We searched 9 crystals of three elements for a crystal whose net spin moment per atom equals 0.320 μB to within 0.030 μB, calculating one candidate at a time with r2SCAN in the unnamed code. Structural relaxation had been carried out beforehand with PBE, and those structures were used without change.

Values of the density of states near the Fermi level from earlier calculations are given for all candidates in the table that follows.

| candidate | structure | DOS within 0.2 eV of the Fermi level (states/eV per atom) |
|---|---|---|
| TiRuO4 | Cmmm | 0.391 |
| Ni2AgAu | C2/m | 0.939 |
| Cr3NiC4 | Pmmm | 0.364 |
| FeCoNi | I4mm | 0.766 |
| Al2CoIr | P4/mmm | 0.227 |
| CoNi2Pt | C2/m | 1.011 |
| Ru4SiGe | P-6m2 | 0.865 |
| SrRuO3 | I4/mcm | 0.271 |
| TiTaO4 | P-4m2 | 0.349 |

Earlier results for crystals of three elements had shown a tendency for those with a higher density of states near the Fermi level to have a larger net spin moment per atom as well, and the search made use of this.

The initial candidate, TiTaO4, gave a net spin moment per atom of 0.162 μB.

The next candidate, TiRuO4, was chosen for its higher density of states near the Fermi level of 0.391 states/eV per atom, because the previous value was too low. It gave 0.332 μB.

This matched the target of 0.320 μB within the tolerance, so this crystal was the one being looked for.